Calculations with GFN1-xTB in tblite were made one candidate at a time to find which of 11 crystals of two elements had a shear modulus of 53 GPa, with a tolerance of 8 GPa. The table below lists the mean nearest-neighbour distance of the candidates, taken from earlier calculations.

```
candidate   structure  mean nearest-neighbour distance (Å)
Si5Sn            Imm2                               2.4243
Ge3C            P-6m2                               2.1442
CoSi            P2_13                               2.3799
SiGe9            Imm2                               2.4954
SiC              Imm2                               1.8165
Ge9Pb            Imm2                               2.5171
Ge5Sn7           Pmm2                               2.6272
SiC        I2_12_12_1                               1.8186
SiC3            P-4m2                               1.6961
BN          rock salt                               1.7612
SiGe               Pm                               2.4457
```

For crystals of two elements, earlier work had found that the shear modulus tended to be lower when the mean nearest-neighbour distance was larger. This served as a guide in choosing candidates.

The first crystal calculated was Ge9Pb. Its shear modulus came out at 29 GPa.

The result fell short of the target, and a candidate with a smaller mean nearest-neighbour distance was chosen, Si5Sn at 2.4243 Å. This gave 39 GPa.

A linear estimate from the last two results placed the target near a mean nearest-neighbour distance of 2.2944 Å. The closest remaining candidate was CoSi, with 2.3799 Å, which gave 74 GPa.

The search ended without a match. Taken together with the rule that had guided it, the results indicated that the desired crystal would have its mean nearest-neighbour distance between 2.3799 Å and 2.4243 Å, yet none of the candidates still untried fell within that range. The nearest value obtained was that of Si5Sn, at 39 GPa.